The question now is which of 9 crystals that contain iridium has a maximum zone-centre phonon frequency without LO shift of 733.0 cm⁻¹, to within 20.0 cm⁻¹. I calculate the maximum zone-centre phonon frequency without LO shift with PET-MAD-S 1.6 in UPET, one candidate at a time. From earlier calculations I already know the mean nearest-neighbour distance of each candidate:

| candidate | structure | mean nearest-neighbour distance (Å) |
|---|---|---|
| IrWO4 | Cmmm | 1.97 |
| PdIr2 | I4/mmm | 2.68 |
| TiCu4Ir | F-43m | 2.50 |
| NaYCu5Ir5 | Cmm2 | 2.54 |
| HfIr3 | Cu3Au type | 2.79 |
| IrW | P4/mmm | 2.76 |
| NbIr3 | Cu3Au type | 2.76 |
| IrWO5 | Amm2 | 1.88 |
| Ir2N | P6_3/mmc | 2.23 |

Earlier results tell me that, for crystals that contain iridium, the maximum zone-centre phonon frequency without LO shift mostly goes down when the mean nearest-neighbour distance goes up. This guides which candidate I try next.

My first choice is IrW, with a result of 152.3 cm⁻¹.

The result is too low. The next candidate should have a smaller mean nearest-neighbour distance, so I take IrWO4, with 1.97 Å, and obtain 730.4 cm⁻¹.

The result lies within the tolerance of the target, which makes this the crystal I wanted.